Which of 10 crystals of space group P4/mmm has a Debye temperature of 641 K, within 4 K? I calculate the Debye temperature with MACE-MPA-0 in MACE, one candidate at a time.

I list the known mean atomic mass for each candidate here.

| candidate | mean atomic mass (u) |
|---|---|
| BaNbPO2 | 58.64 |
| FeCoNi5Pd | 64.33 |
| LaTiSO2 | 50.17 |
| Li5HfAs2N | 41.89 |
| BaHf2SnO6 | 70.90 |
| FeNiPd2 | 81.84 |
| Ta2SiC | 100.50 |
| MgZnO2 | 30.42 |
| FeCo2Pt | 92.20 |
| TiTaSiC | 67.23 |

Among crystals of space group P4/mmm, earlier results show that a higher mean atomic mass mostly comes with a lower Debye temperature. So I use the mean atomic mass to decide which candidate to try.

Starting with BaNbPO2, I find 384 K. I need a higher value, so I go to a crystal with a lower mean atomic mass. For MgZnO2, with 30.42 u, I get 639 K. With this result I have found the crystal I was looking for.